Here the task is to find, among 16 crystals that contain scandium, a crystal whose volume per atom is 24.291 Å³, with a tolerance of 0.500 Å³. Each candidate is calculated separately with PBEsol, running the unnamed code. Each candidate comes with a known mean atomic mass, given in this table.

```
candidate,structure,mean atomic mass (u)
ScGa2InO6,Imm2,40
YSc3Cu4,Im-3m,60
ScTe,NiAs type,86
ScBP2,P-3m1,29
YScCO,P6_3mc,40
Sc3Al3Ga3In2BN12,P3,35
Na3ScAs2,Cmmm,44
Sc3B5AsP7,Pm,30
Sc3AuRu2,P4/mmm,89
Sc3GaInN5,R3m,39
LaScTa2O8,Cm,56
Sc3CoCu2,P-3m1,53
Sc2TiSnO7,Cm,33
LaScAlGaO6,R3,38
Sc3InB,Pm-3m,52
Sc3Ga4InO12,C2/m,36
```

Among crystals that contain scandium, a higher mean atomic mass has mostly gone with a larger volume per atom in earlier results, so I let that steer the search.

The first candidate is ScBP2. It gives 14.705 Å³.

That is too low, so I turn to a crystal with a higher mean atomic mass: YSc3Cu4, at 60 u. It gives 17.421 Å³.

Since the value lies below the target, I choose a crystal with a higher mean atomic mass. This is ScTe (86 u), which gives 24.551 Å³.

That meets the target 24.291 Å³ within the tolerance, so the search ends with this crystal.